## ZnSiN2 (R3m): adjusting biaxial strain in the (11-20) plane to reach a chosen mean nearest-neighbour distance

We determine the biaxial strain in the (11-20) plane for which the mean nearest-neighbour distance of ZnSiN2 (R3m) equals 1.8068 Å within 0.0008 Å, and we do so by running PBE calculations in CP2K. For this question, the available settings are 0, +1.5, +3 and +4.5 %, and we cannot compute any values in between.

The search starts at 0 %, where the result is 1.7914 Å. The current value is too low, and stretching a crystal usually moves its atoms apart. The next setting is therefore +1.5 %. It returns 1.7971 Å. From a linear estimate based on the last two runs, we expect the target near +4.1 %. We run at +4.5 %, the closest available setting, and obtain 1.8067 Å. This lies within the tolerance of the target, so the search ends after three runs.

To keep track of the steps, the table below sets out every run in the order in which it happens.

```
strain (%)  mean nearest-neighbour distance (Å)
0                                        1.7914
1.5                                      1.7971
4.5                                      1.8067
```